At which strain along [001] under uniaxial stress does the density of Ba4BiSb2AsO12 (I4/mmm) come to 7.171 g/cm³, within 0.008 g/cm³? Calculations with PBEsol, run in VASP, are used to settle this. Runs are possible only at the following settings: -1, 0, +1 and +2 %.

Starting at 0 %, the workflow obtains 7.152 g/cm³. The value obtained so far is too low. Because stretching a crystal usually lowers its density, the search moves to -1 %, which gives 7.192 g/cm³. Because the results for the neighbouring settings -1 % and 0 % bracket the target of 7.171 g/cm³ without either lying within the tolerance, no setting is selected. The nearer one is 0 %, which gives 7.152 g/cm³. A straight line through both results meets the target at approximately -0.5 %.